Using VASP with PBEsol, we search for the pressure that gives GeSn2C (Pmm2) a density of 6.62 g/cm³, accepting any result within 0.02 g/cm³ of this value. Within the present set of calculations, the setting can take only the values 0, 1.5, 3 and 4.5 GPa, and values in between are not accessible.

Starting at 0 GPa, we obtain 6.31 g/cm³.

As the current result is too low and pressure raises the density, the search continues on the side this indicates, with 3 GPa. That run gives 6.57 g/cm³.

The last step went in the right direction but not far enough, so we continue further to 4.5 GPa, which gives 6.69 g/cm³.

Since 3 GPa and 4.5 GPa are adjacent settings whose results bracket the target of 6.62 g/cm³, and neither result falls within the tolerance, the search closes without success. The best available choice is 3 GPa, at 6.57 g/cm³, and the straight line joining the two results meets the target at about 3.6 GPa.